Among 9 crystals of space group P3m1 that contain silver, we look for one with an elastic constant C33 of 191 GPa, to within 7 GPa. Each candidate is calculated in turn with PBEsol, using the unnamed code. The following table lists the formation energy for each candidate, taken from earlier calculations.

| candidate | formation energy (eV/atom) |
|---|---|
| CuAgI2 | -0.295 |
| Al2CuAg | -0.018 |
| Al3NiAg | -0.325 |
| CuAg2Ru | 0.289 |
| CuAgBr2 | -0.332 |
| AlGaAg2S4 | -0.581 |
| CuAgCl2 | -0.400 |
| Al3CuAg | -0.069 |
| CuAgIrRu | 0.182 |

In earlier results for crystals of space group P3m1 that contain silver, the formation energy and the elastic constant C33 mostly rise together: a higher formation energy tends to come with a higher elastic constant C33. This informs which candidate we take. The search begins with CuAgI2, whose elastic constant C33 turns out to be 71 GPa. Too low. The next candidate, CuAgIrRu, has a higher formation energy of 0.182 eV/atom and gives 332 GPa. A straight line through the last two results puts the target at a formation energy of about -0.076 eV/atom. Of the remaining candidates, Al3CuAg comes nearest (-0.069 eV/atom), and it gives 186 GPa. This crystal satisfies the requirement, and we can stop after three runs.